For LiCl (rock salt), we want the biaxial strain in the (110) plane at which its density equals 2.14 g/cm³ within 0.01 g/cm³. Runs with PBEsol in VASP settle this. Calculations were possible only at -2, -1, 0, +1 and +2 %.

Our first run is at -2 %, and it comes out at 2.23 g/cm³. The value so far is too high. Since stretching a crystal usually lowers its density, the next setting should lie on the side that corrects this, so we try 0 %, which gives 2.17 g/cm³. Drawing a straight line through the last two results, we expect the target at about +1.0 %. The nearest setting we can use is +1 %. It gives 2.14 g/cm³. With this result inside the tolerance, we can stop the search.